# Setting the density of Sb4Se3S3 (P2_1/m) with the biaxial strain in the (001) plane: a worked example

Which biaxial strain in the (001) plane gives Sb4Se3S3 (P2_1/m) a density of 5.223 g/cm³? We accept any result within 0.005 g/cm³. To find out, we run PET-MAD-S 1.6+D3(BJ) calculations in UPET 0.3.1. Keep in mind that only a few settings are available. They are -1, -0.5, 0, +0.5 and +1 %.

We begin at 0 %. The first run gives 5.200 g/cm³.

The current value is too low. Here the physics helps, since stretching a crystal usually lowers its density. The next setting is therefore -0.5 %. It gives 5.224 g/cm³. The result is close enough to the target of 5.223 g/cm³. We can stop the search now.